# Pressure as a control on the lattice parameter a of BaSrZrHfO6 (P2/m)

We ask at which pressure the lattice parameter a of BaSrZrHfO6 (P2/m) reaches 5.76 Å, within 0.01 Å, and answer this with calculations using r2SCAN in the unnamed code. We restrict the runs to 0, 2, 4, 6 and 8 GPa, and no intermediate settings are computed.

Starting at 0 GPa, we find 5.86 Å. The search now has a value that is too high. Because pressure usually shortens the lattice parameters, it turns to 4 GPa, and this run produces 5.81 Å. A straight line through the last two runs reaches the target at about 8.0 GPa. The nearest available setting is 8 GPa, and it gives 5.76 Å. This is within the tolerance of the target value, so the search ends.